### Tuning the maximum zone-centre phonon frequency without LO shift of PdTe2 (CdI2 type) by pressure

The aim is to find the pressure at which PdTe2 (CdI2 type) has a maximum zone-centre phonon frequency without LO shift of 191.63 cm⁻¹, to within 0.70 cm⁻¹. The runs use r2SCAN in GPAW. The settings available for the runs are 0, 1.5, 3 and 6 GPa, and no others.

First setting: 3 GPa. Result: 184.77 cm⁻¹. That is too low. One run does not show which way to go, so a second run follows at 0 GPa. It gives 177.67 cm⁻¹. The linear estimate from the last two runs puts the target near 5.9 GPa. We run at 6 GPa, the closest setting available, and get 191.37 cm⁻¹. This is within the tolerance, so the search ends here.

The table below lists all runs described above, in the order in which they were made.

| pressure (GPa) | max. phonon at Γ, no LO shift (cm⁻¹) |
|---|---|
| 3 | 184.77 |
| 0 | 177.67 |
| 6 | 191.37 |